**Search among films with (110) faces for a target ionisation energy**

Calculations with PBE0@PBE in GPAW are made for one candidate at a time to find which of 9 films with (110) faces has an ionisation energy of 5.114 eV to within 0.100 eV. The geometries were taken from a previous relaxation with LDA.

For each candidate, the band gap from earlier calculations is as follows.

| candidate | crystal structure | film | band gap (eV) |
|---|---|---|---|
| SiO2(110) | – | 12 Å, O at the surface | 6.6 |
| CsTl2Cl3(110) | – | 8 Å, Tl at the surface | 4.1 |
| SiS2(110) | I-42d | 9.5 Å | 4.2 |
| GaSb(110) | zinc blende | 12.8 Å | 1.6 |
| Si4SO7(110) | – | 12 Å, S at the surface | 5.2 |
| In5Sb3As2(110) | – | 11 Å, As at the surface | 1.6 |
| BaS(110) | rock salt | 4.4 Å | 4.0 |
| InP(110) | zinc blende | 12.4 Å | 2.5 |
| Si4SeO7(110) | – | 12 Å, Se at the surface | 4.5 |

Among films with (110) faces, a larger band gap has mostly gone with a higher ionisation energy in earlier results, and the search uses this to choose the next candidate. Run 1: SiO2(110), 9.591 eV. Too high. Moving to a smaller band gap, InP(110) (2.5 eV) is calculated and yields 5.913 eV. This is too high, so a crystal with a smaller band gap is next: GaSb(110), with 1.6 eV. It gives 5.070 eV. The value agrees with 5.114 eV within tolerance, which identifies this crystal as the one being searched for.